For NaLiI6O16 (P-4), the pressure is varied until the density comes to 4.8 g/cm³ within 0.1 g/cm³. Runs use UPET with PET-OMat-S. Calculations can be run at 0, 2.5, 5 and 10 GPa and at no other settings.

The search starts at 5 GPa with a result of 5.2 g/cm³. The current value is too high. Since pressure raises the density, the next run uses 0 GPa, which gives 4.4 g/cm³.

The linear estimate from the last two runs is about 2.5 GPa. The next run uses the nearest available setting, 2.5 GPa, and gives 4.9 g/cm³. This meets the target 4.8 g/cm³ within the tolerance. The search ends here, after three runs.

The complete list of runs, in chronological order, is as follows.

```
pressure (GPa)  density (g/cm³)
5                           5.2
0                           4.4
2.5                         4.9
```